At which pressure does the volume per atom of Sr2IrO4 (I4/mmm) reach 13.849 Å³, within 0.020 Å³? This is answered with r2SCAN calculations in VASP. The available settings are limited to 0, 1.5, 3 and 4.5 GPa.

Starting at 0 GPa, the calculation gives 13.970 Å³.
The last result was too high. Given that pressure lowers the volume per atom, 1.5 GPa is chosen next. It yields 13.835 Å³.
This meets the target of 13.849 Å³ within tolerance, so no further runs are needed.